Task: find, among 15 crystals of space group I-42m, a crystal whose band gap is 1.42 eV (tolerance 0.06 eV). Method: PBEsol, program: GPAW, one candidate per run. Before these calculations, the structures were relaxed with r2SCAN. The following table lists the mean atomic mass of the candidates, which is known beforehand.

| candidate | mean atomic mass (u) |
|---|---|
| CdCu2SiTe4 | 97.25 |
| Cu2HgSiSe4 | 83.96 |
| Cu2HgSiTe4 | 108.27 |
| Cu2HgSnS4 | 71.83 |
| ZrZnCu2Se4 | 74.95 |
| Na3AsS4 | 34.02 |
| Zn2GaCuS4 | 49.03 |
| Sc2CuAgS4 | 48.70 |
| YTi2AgO6 | 38.85 |
| MgCd3S4 | 61.22 |
| Ag3AsS4 | 65.85 |
| ScTi2AgO6 | 34.46 |
| Cu2HgSiS4 | 60.50 |
| GaCu2AgSe4 | 77.57 |
| Cu2HgGeS4 | 66.07 |

Among crystals of space group I-42m, a higher mean atomic mass has mostly gone with a smaller band gap in earlier results. The search uses this as a guide.

The search begins with ZrZnCu2Se4, which gives 0.71 eV. Since the value is below the target, we move to a lower mean atomic mass and take Zn2GaCuS4, whose mean atomic mass is 49.03 u. The result is 1.20 eV. From the last two results, a straight line places the target near a mean atomic mass of 37.39 u. Nearest among those left: YTi2AgO6 (38.85 u). Result: 1.44 eV. This crystal meets the target 1.42 eV within the tolerance, so it is the one sought. The search ends after three runs.